Calculations with r2SCAN in VASP were used to find the biaxial strain in the (0001) plane at which the volume per atom of Fe2O3 (R-3c) came to 10.233 Å³, to within 0.020 Å³. Runs were available for 0, +1.5, +3 and +4.5 %, and only for these.

The first run, at 0 %, gave 10.071 Å³. The value so far was too low. Because stretching a crystal usually gives it more volume, the next run used +1.5 %, which gave 10.229 Å³. This was within the tolerance, and the search ended after two runs.